## The search for a given band gap among crystals of space group R3m that contain arsenic

Among 12 crystals of space group R3m that contain arsenic, one with a band gap of 0.258 eV within 0.050 eV is sought. Candidates are calculated one after the other with r2SCAN using VASP. The crystal structures used in these calculations had previously been relaxed with PBE. The mean atomic mass of each candidate is already known and is listed in the following table.

```
candidate     mean atomic mass (u)
AlGa4Sb3As2                  82.10
Mg2AsBr                      50.86
AlGa2InAs4                   72.62
Al2Ga3Sb2As3                 73.14
HgSnBiAs                    150.80
Ga4As3P                      66.83
NiAgAsBr                     80.35
AlAsO3                       29.98
Al2Ga5As5P2                  59.94
Ga2In2SbAs3                  89.45
Al3In2As3P2                  59.73
AlGaIn2AsP3                  61.77
```

Earlier results for crystals of space group R3m that contain arsenic show that those with a higher mean atomic mass mostly have a smaller band gap. This tendency guides the choice of candidates here.

The first candidate is Mg2AsBr, with a band gap of 0.532 eV.

To lower the result, a candidate with a higher mean atomic mass is selected, namely Al3In2As3P2 (59.73 u). It yields 1.251 eV.

Against the expected tendency, Al3In2As3P2 takes the value further from the target. Evidently, the mean atomic mass does not determine the outcome on its own. Since the result exceeds the target, the next candidate is chosen with a higher mean atomic mass. This is AlGa4Sb3As2, with a mean atomic mass of 82.10 u, and its calculation yields 0.000 eV.

A linear estimate from the last two results puts the target near a mean atomic mass of 77.49 u. The closest remaining candidate is NiAgAsBr (80.35 u), which yields 0.000 eV.

This value is too low, so a crystal with a lower mean atomic mass is considered next: AlGa2InAs4, whose mean atomic mass is 72.62 u. It gives 0.250 eV.

As this value is within the tolerance of the target, the search is concluded, and this crystal is the one sought.